The strain along [100] under uniaxial stress at which the transverse strain of TaNb3AsP3 (Pmm2) reaches 0.46 %, within 0.05 %, is sought. It is determined by calculations with PBEsol in VASP. Only the settings -1.5, -0.75, +0.75 and +1.5 % can be used for runs.

The search is begun at +1.5 %, where -0.46 % is found. Because a crystal that is stretched in one direction usually shrinks across it, a value that is too low indicates on which side the search should continue. Accordingly, -0.75 % is tried next, and 0.24 % is obtained. The last two runs, joined by a straight line, put the target at roughly -1.46 %. The run is made at -1.5 %, the nearest available setting, and gives 0.49 %. With this result inside the tolerance, the search is complete after three runs.